Locating a wanted formation energy among crystals that contain lanthanum

The task is to find, among 14 crystals that contain lanthanum, a crystal whose formation energy lies within 0.1000 eV/atom of -2.2783 eV/atom. Candidates are calculated one after the other with PBEsol in Quantum ESPRESSO. The table below collects the volume per atom of the candidates, as found in earlier calculations.

```
candidate    structure  volume per atom (Å³)
KLaTi2O6          Pmm2                11.775
LaY3O6             R-3                14.920
LaMg3Si2        P6/mmm                21.398
La2GaNi8Cu       P-6m2                14.168
LaAlP2            P3m1                26.998
LiLaSnP2          Pmmm                20.448
LaIn2Ni           Cmmm                22.999
Ba2LaRuO6         C2/m                15.407
LaIn3       Cu3Au type                26.014
LaYRu4Si4         Cmmm                16.777
LaNbSi2O8        I-4m2                11.808
LaAlS3            R-3c                19.947
La6ZnSnC2       P4/mmm                27.009
La2VAlO6        P4/mmm                11.150
```

The search is guided by earlier results for crystals that contain lanthanum, in which those with a larger volume per atom mostly also have a higher formation energy.

The first candidate is La2VAlO6, and its formation energy comes out as -3.1919 eV/atom.

The result is too low. Turning to a larger volume per atom, the next candidate is Ba2LaRuO6 (15.407 Å³), which gives -2.4632 eV/atom.

A straight line through the last two results puts the target at a volume per atom of about 16.487 Å³. Of the candidates left, LaYRu4Si4 comes nearest (16.777 Å³), and it gives -0.9056 eV/atom.

The search stops without a match. Based on the values obtained so far, a suitable crystal would need a volume per atom from 15.407 Å³ to 16.777 Å³, and no remaining candidate has one in that range. Of the crystals computed, Ba2LaRuO6 came nearest, with -2.4632 eV/atom.